## Finding the biaxial strain in the (001) plane at which InAu2Pd (P4/mmm) reaches a target mean nearest-neighbour distance

For InAu2Pd (P4/mmm), which biaxial strain in the (001) plane brings the mean nearest-neighbour distance to 2.85 Å? We accept a result within 0.01 Å. Calculations are done with PET-MAD-S 1.6, using UPET. The available settings are -3, -2, -1 and 0 %. No other values can be run.

Starting at -2 % gives 2.79 Å. The current result is too low. We know that stretching a crystal usually moves its atoms apart. So we move to 0 %. The result there is 2.85 Å. This meets the target of 2.85 Å. The search took two runs.